**Which share of Si replaced by Pb gives Si3Ge3SnC (Amm2) the wanted lattice parameter b**

To find the share of Si replaced by Pb that gives Si3Ge3SnC (Amm2) a lattice parameter b of 8.58 Å within 0.05 Å, I ran PBEsol calculations in the unnamed plane-wave code. We can only run the calculations at 0, 33.3, 66.7 and 100 %.

At 0 %, the first run gives 7.59 Å. With the first run at the limit of the range giving a value that was too low, every remaining setting lies on one side of it. Next in line was 66.7 %, which gave 8.29 Å. A linear estimate through the last two runs gives about 94 %. 100 % is the nearest setting there, with 8.60 Å. That is close enough to 8.58 Å, so no further runs are needed.